**Identifying a crystal with a set maximum zone-centre phonon frequency without LO shift among crystals that contain arsenic**

The aim is a maximum zone-centre phonon frequency without LO shift of 458.45 cm⁻¹ (within 6.00 cm⁻¹) among 12 crystals that contain arsenic. PBE calculations in VASP treat one candidate at a time. The mean atomic mass of each candidate is already known and listed below.

```
candidate	structure	mean atomic mass (u)
Ga2In3As2P3	Imm2	73
Al8AsP7	Pmm2	32
Al3SbAsP	Cm	51
GaAl3As4	P-4m2	56
Al4GaAs5	R3m	55
In6AsP5	C222	77
TiAs	rock salt	61
AlIn2Sb2As	P3m1	96
GaIn2As2P	Imm2	80
Ru2SiAs	Heusler	76
TiTl2As2S6	P-3	73
In4SbAsP2	Pm	90
```

Guided by earlier results for crystals that contain arsenic, in which a higher mean atomic mass mostly accompanies a lower maximum zone-centre phonon frequency without LO shift, the search picks candidates accordingly.

The first candidate, GaIn2As2P, gives a maximum zone-centre phonon frequency without LO shift of 305.82 cm⁻¹.

Since the value is too low, Al3SbAsP is tried next, having a lower mean atomic mass of 51 u. It yields 402.33 cm⁻¹.

Linear estimation from the latest pair suggests a mean atomic mass near 34 u, so Al8AsP7 (32 u) is next, yielding 455.18 cm⁻¹.

The result matches the target of 458.45 cm⁻¹, so this crystal is the one sought.